Runs with LDA in CP2K 2026.2 are used to find the strain along [0001] under uniaxial stress at which Mo2Se3S (P3m1) reaches an effective hole mass of 1.192 mₑ. A deviation of up to 0.020 mₑ is accepted. Calculations are available only at 0, +1.2, +2.4 and +3.6 %.

A first calculation at 0 % yields 1.084 mₑ. The first run used an extreme setting. Its value was too low. Only settings on one side remain. The next run uses +1.2 %. It gives 1.203 mₑ. The tolerance is met. The search took two runs in total. By interpolation, the setting for exactly 1.192 mₑ is about +1.09 %.